The task is to find the biaxial strain in the (001) plane that brings the volume per atom of InSb (rock salt) to 27.6 Å³, within 0.1 Å³. Each run is a calculation with LDA in CP2K. Runs are possible at 0, +0.5, +1 and +1.5 %, and at no other setting.

The search starts at 0 %, which gives 27.0 Å³. So far the result is too low. It is known that stretching a crystal usually gives it more volume. The search therefore moves to +1 %. The value there is 27.4 Å³.

A linear estimate from the last two results points to about +1.50 %. We take the closest setting, +1.5 %, and obtain 27.6 Å³. The target of 27.6 Å³ is thus met. The search required three runs.

The table below lists all runs described above, in the order in which they were made.

```
strain (%)  volume per atom (Å³)
0                           27.0
1                           27.4
1.5                         27.6
```